# Tuning the biaxial strain in its plane to reach a chosen electron affinity for ZrHfSnS6 (single layer)

The exercise asked at which biaxial strain in its plane the electron affinity of ZrHfSnS6 (single layer) reached 5.63 eV, within 0.01 eV. Calculations with HSE06 in VASP 6.6.1 were used to answer it. All crystal structures had been relaxed beforehand with PBE. Calculations were limited to the settings -1.2, 0, +1.2 and +2.4 %.

We began at 0 % and obtained 5.71 eV.

Too high, but one run alone did not reveal which way to move. A run at -1.2 % followed and gave 5.63 eV. The result was close enough to 5.63 eV, within the tolerance, and the search stopped here.